**Screening crystals that contain oxygen by band gap**

Which of 11 crystals that contain oxygen has a band gap of 5.76 eV, within 0.20 eV? The band gap is calculated with PBEsol+D3 in GPAW 26.7.0 for one candidate at a time. Before these calculations, the structures were relaxed with another method, r2SCAN.

Already known for each candidate is the mean atomic mass, given in the following table.

| candidate | mean atomic mass (u) |
|---|---|
| MgCu3O4 (Pm-3m) | 35 |
| Al2O3 (C2/m) | 20 |
| GaAgO2 (R-3m) | 52 |
| ZnGeO3 (R3c) | 37 |
| BeO (P4_2/mnm) | 13 |
| RbSrCO3F (P-6m2) | 36 |
| Mg2ZnO3 (P-3m1) | 27 |
| Al2SiO5 (Cmcm) | 20 |
| La2O3 (Ia-3) | 65 |
| SiO2 (C222_1) | 20 |
| Sr2CuO4 (I4/mmm) | 43 |

For crystals that contain oxygen, earlier results indicate that the band gap is mostly smaller where the mean atomic mass is higher. The search uses this as a guide. First comes ZnGeO3, with a band gap of 1.71 eV. That is too low, so a crystal with a lower mean atomic mass comes next: BeO, whose mean atomic mass is 13 u. It gives 7.16 eV. With the result above the target, Al2SiO5 is chosen for its higher mean atomic mass of 20 u. It gives 5.72 eV. Since this is within the tolerance of the target value, this crystal is the one that was looked for, found after three runs.